Among 10 films with (010) faces, a crystal with a net spin moment per atom of 1.389 μB (tolerance 0.070 μB) was sought. Each candidate was calculated in turn with PBEsol in VASP. The table below records the mean nearest-neighbour distance of each candidate, as obtained in earlier calculations.

```
candidate        crystal structure                     film  mean nearest-neighbour distance (Å)
NbFeO4(010)                   Cmmm                    6.7 Å                                 1.93
Fe2Co2NiPt(010)               Amm2                    3.6 Å                                 2.41
NiCu3(010)                    C2/m                    3.8 Å                                 2.40
MnCoP(010)                    Pnma                    3.4 Å                                 2.25
FeCoB2(010)                 Pmc2_1                   11.7 Å                                 1.93
Fe5Co(010)                    Cmmm                    6.0 Å                                 2.41
La2FeS2O2(010)                C2/m                    5.8 Å                                 2.16
FeNiPd(010)                   Imm2                    5.3 Å                                 2.48
TiTaO4(010)                   Cmmm                    6.7 Å                                 1.94
MgZn2CuO4(010)                   –  11 Å, Cu at the surface                                 1.91
```

The candidates were ordered using a trend found in earlier results for films with (010) faces: those with a larger mean nearest-neighbour distance mostly had a larger net spin moment per atom. A first calculation for NiCu3(010) returned 0.085 μB. Too low. The next candidate, FeNiPd(010), had a larger mean nearest-neighbour distance (2.48 Å) and gave 1.379 μB. This crystal matched the requirement, and the search ended after two runs.